Here we ask which of 9 crystals that contain potassium comes within 0.200 g/cm³ of a density of 3.060 g/cm³. Calculations with PBEsol in VASP are run for one candidate after another.

The mean atomic mass of the candidates is already available and is listed here.

| candidate | mean atomic mass (u) |
|---|---|
| CsKS3 (Cmc2_1) | 54 |
| KYPb2O6 (I-42m) | 64 |
| K2TaBiO6 (Fm-3m) | 56 |
| K4IBr3 (Pm-3m) | 65 |
| K3ZnCl5 (I4/mcm) | 40 |
| K4AuPd3Pb4 (C222) | 125 |
| K5Br2Cl3 (Immm) | 46 |
| K8TeSe3 (Pm-3m) | 56 |
| KCrH3 (cubic perovskite) | 19 |

Among crystals that contain potassium, a higher mean atomic mass usually goes with a higher density, according to earlier results. This helps us decide which candidate to try next.

First up is K5Br2Cl3. Its density is 2.368 g/cm³.

The value lies below the target, so we turn to K2TaBiO6, whose mean atomic mass of 56 u is higher. It comes out at 6.909 g/cm³.

From a straight line through the previous two results, the target should sit at a mean atomic mass near 48 u. The best match left is CsKS3, whose mean atomic mass is 54 u, and it gives 3.016 g/cm³.

This crystal matches the target of 3.060 g/cm³, so the search ends after three runs.